Which of 12 crystals that contain sulfur had a band gap of 0.4 eV, within 0.1 eV? To find out, we calculated the band gap of one candidate at a time, using HSEsol in VASP 6.6.1. All structures had been relaxed with r2SCAN before we ran the calculations described here.

Before starting, we collected the known mean atomic mass of each candidate in a table.

| candidate | mean atomic mass (u) |
|---|---|
| In2S (Pn-3m) | 87.2 |
| MgGeSnS3 (P3m1) | 52.0 |
| HgPbSeS (P4/mmm) | 129.7 |
| Hg5Se2S3 (R3m) | 125.7 |
| Sn2TeS (P4/mmm) | 99.3 |
| Cd4SeS3 (Pm) | 78.1 |
| Ba2SnPbS4 (P2_1) | 91.1 |
| Sc2GaInS6 (R3) | 46.7 |
| Cd2SeS (P4/mmm) | 84.0 |
| TlS (I4/mcm) | 118.2 |
| AlCdSbS (R3m) | 73.3 |
| Zn3Cd3Se2S4 (P3m1) | 68.3 |

Our choice was guided by earlier results for crystals that contain sulfur. In those, a higher mean atomic mass had mostly come with a smaller band gap.

We started with In2S. Its band gap was 0.0 eV. Too low. We moved to a crystal with a lower mean atomic mass and chose AlCdSbS, at 73.3 u. Its result was 0.9 eV. The last two results defined a straight line, which met the target at a mean atomic mass of about 81.0 u. We chose Cd4SeS3 (78.1 u) as the closest match and obtained 1.8 eV. Here the rule of thumb failed: the result for Cd4SeS3 was further from the target than before. Other things besides the mean atomic mass played a part, so we went on. We were above the target. Following the rule of thumb, we tried Cd2SeS, whose mean atomic mass of 84.0 u is higher. The result was 0.4 eV. Its result fell within the tolerance of the target, and we ended the search after four runs.